For Ge (diamond) I wanted the share of Ge replaced by Sn at which the lattice parameter a reaches 6.36 Å, within 0.04 Å. I searched for it with PBE calculations in the unnamed plane-wave code. The settings are limited to 0, 37.5, 50, 75 and 100 %, so any run has to use one of them.

I started at 75 %, which gave 6.44 Å.

The value is too high, and one run alone does not show the direction. A second run at 50 % gave 6.22 Å.

No setting met the tolerance. The target of 6.36 Å lies between the results for 50 % and 75 %, which are neighbouring settings, but neither result is close enough. The closer of the two is 75 %, at 6.44 Å. A straight line between the two results reaches the target at about 66 %.